## Share of N replaced by P as a route to a target volume per atom in ZnCN2 (I-42d)

Calculations with PBEsol in VASP 6.6.1 are used to find the share of N replaced by P at which ZnCN2 (I-42d) has a volume per atom of 12.87 Å³. A deviation of up to 0.40 Å³ is accepted. The available settings are 0, 12.5, 50 and 100 %, and no others can be run.

At 12.5 %, the first value is 14.09 Å³.

The value is too high. With only one run the direction is unknown, so the next run is at 100 %. It gives 23.59 Å³.

By a linear estimate from the last two runs, the target lies at about 1 %. The next run uses the nearest setting, 0 %, and gives 13.04 Å³.

That lies within the tolerance around the target of 12.87 Å³. The search stops here.